The strain along [010] under uniaxial stress at which the volume per atom of Al6Sb2As3P (Pmm2) reaches 23.84 Å³ within 0.02 Å³ is sought. It is determined by MACE-MPA-0+D3(BJ) calculations with MACE. Results can be obtained at -2.4, -1.2, 0, +1.2 and +2.4 % and at no intermediate or additional settings.

The calculation at 0 % yields 24.06 Å³. It is known that stretching a crystal usually gives it more volume. With the current value too high, -2.4 % was therefore chosen next, and 23.85 Å³ was obtained. This result lies within the tolerance of the target value, so no further runs were made.